# Maximum atomic spin moment of BaYMn2O5 (P4/mmm) as a function of strain along [001] under uniaxial stress

Sought: the strain along [001] under uniaxial stress that gives BaYMn2O5 (P4/mmm) a maximum atomic spin moment of 3.498 μB ± 0.020 μB. Method: PBEsol. Program: GPAW. Calculations are available only at -2.4, -1.2, 0, +1.2 and +2.4 %.

At 0 %, the calculation yields 3.414 μB.

This is too low. The direction of the dependence is not yet known, so a second run is made at +1.2 %. It gives 3.498 μB.

The deviation from the target 3.498 μB is within the tolerance, so the search stops here.